Using HSE06@PBE in GPAW, we search for the pressure that gives Mg2CdGe3O6 (Cm) a minimum direct gap of 2.676 eV, within 0.070 eV. Before these calculations, the structures were relaxed with a different method, PBEsol. The choice is limited to 0, 3, 6 and 9 GPa, because runs were possible only at these settings.

A first run at 0 GPa results in 2.977 eV. With the first run at the limit of the range and its value too high, only the settings on the far side were left to try. 3 GPa came next and gave 2.712 eV. This is within the tolerance, so the search ended after two runs.